Here 11 crystals that contain gallium are screened for an effective electron mass of 0.068 mₑ, with a tolerance of 0.010 mₑ, by calculating one candidate after the other with PBE+D3 in CP2K. Here are the values of band gap for the candidates, all from earlier calculations:

```json
[
  {"candidate": "AlGa2InSe6 (Cm)", "band gap (eV)": 0.37},
  {"candidate": "GaInS2 (P6_3mc)", "band gap (eV)": 0.81},
  {"candidate": "AlGaIn2O6 (Cm)", "band gap (eV)": 1.47},
  {"candidate": "LuAlGaInO6 (Cm)", "band gap (eV)": 2.02},
  {"candidate": "AlGaCu2O4 (P2/m)", "band gap (eV)": 1.19},
  {"candidate": "GaAl3N4 (Cm)", "band gap (eV)": 3.58},
  {"candidate": "AlGa2As2P (I-4m2)", "band gap (eV)": 1.16},
  {"candidate": "Ga3As2P (P3m1)", "band gap (eV)": 0.53},
  {"candidate": "GaSe (P-6m2)", "band gap (eV)": 0.67},
  {"candidate": "Al2Ga3Sb3P2 (Imm2)", "band gap (eV)": 0.32},
  {"candidate": "AlGa2P3 (P3m1)", "band gap (eV)": 1.69}
]
```

Since earlier results for crystals that contain gallium show that a larger band gap mostly comes with a larger effective electron mass, that relation is used to decide which candidate to try.

Starting with GaAl3N4, the calculation gives 0.311 mₑ. That is too high, so the next candidate should have a band gap that is smaller: LuAlGaInO6, with 2.02 eV. It gives 0.284 mₑ. The result is too high, so a crystal whose band gap is smaller comes next. That is GaSe (0.67 eV), which gives 0.104 mₑ. From a straight line through the last two points, the target should lie at a band gap of around 0.40 eV. AlGa2InSe6, at 0.37 eV, is the closest of those left and gives 0.162 mₑ. This is a step away from the target for AlGa2InSe6, which the rule of thumb did not predict, so the band gap is not the whole story. The search continues with the remaining candidates. As the result lies above the target, the search continues with Al2Ga3Sb3P2, where the band gap is smaller at 0.32 eV, and obtains 0.060 mₑ. This is the one we were after, which ends the search after five runs.